**Which of the crystals of three elements has the mean nearest-neighbour distance we are after?**

Out of 15 crystals of three elements, which one comes to a mean nearest-neighbour distance of 1.8788 Å, within 0.0300 Å? We check the candidates one after another with PBEsol in the unnamed plane-wave code. The mean atomic mass of every candidate is already known:

```json
[
  {"candidate": "Ta4VC5 (R-3m)", "mean atomic mass (u)": 83.5},
  {"candidate": "NaTiSe2 (R-3m)", "mean atomic mass (u)": 57.2},
  {"candidate": "ZrWN2 (P-3m1)", "mean atomic mass (u)": 75.8},
  {"candidate": "VCo2Si2 (I4/mmm)", "mean atomic mass (u)": 45.0},
  {"candidate": "Zn2CuAu (Heusler)", "mean atomic mass (u)": 97.8},
  {"candidate": "Ta3NbCr8 (P3m1)", "mean atomic mass (u)": 87.6},
  {"candidate": "NbCrN2 (R-3m)", "mean atomic mass (u)": 43.2},
  {"candidate": "LuGaO3 (R-3)", "mean atomic mass (u)": 58.5},
  {"candidate": "GaInF6 (R-3)", "mean atomic mass (u)": 37.3},
  {"candidate": "Ga2InN3 (Imm2)", "mean atomic mass (u)": 49.4},
  {"candidate": "Zr2V3N5 (R-3m)", "mean atomic mass (u)": 40.5},
  {"candidate": "MgVO3 (Cmcm)", "mean atomic mass (u)": 24.6},
  {"candidate": "NiAgIr2 (P4/mmm)", "mean atomic mass (u)": 137.8},
  {"candidate": "GeSnAs2 (I-42d)", "mean atomic mass (u)": 85.3},
  {"candidate": "CrMo3N4 (P-6m2)", "mean atomic mass (u)": 49.5}
]
```

The choice is guided by a pattern seen earlier in crystals of three elements. Those whose mean atomic mass is higher mostly have a larger mean nearest-neighbour distance.

1. We start with NaTiSe2, which comes out at 2.6695 Å.
2. That is too high, so the next pick has a lower mean atomic mass: GaInF6, at 37.3 u. It gives 1.9207 Å.
3. The result is above the target, so we turn to a crystal with a lower mean atomic mass, namely MgVO3 (24.6 u), which gives 1.8216 Å.

So the search closes without a find. To reach the target of 1.8788 Å, the guiding rule and the numbers gathered so far call for a mean atomic mass between 24.6 u and 37.3 u. None of the candidates left to try sits there, and the nearest value we saw was 1.9207 Å, for GaInF6.